Density of AlGaO3 (R3) as a function of biaxial strain in the (0001) plane

For AlGaO3 (R3), we look for the biaxial strain in the (0001) plane at which the density equals 4.837 g/cm³ within a tolerance of 0.010 g/cm³. The answer is found by running PET-OMat-S calculations in UPET at several settings. Calculations in this data set can be run only at 0, +1, +2 and +3 %, and no intermediate settings are available.

The search begins at +3 %, where the result is 4.628 g/cm³. The result up to here was too low. Given that stretching a crystal usually lowers its density, the appropriate next setting was +1 %, and it gave 4.766 g/cm³.

A straight line through the last two runs reaches the target at about 0.0 %. The nearest available setting is 0 %, and the run there gives 4.835 g/cm³. With this the search was complete, since the result is within the tolerance.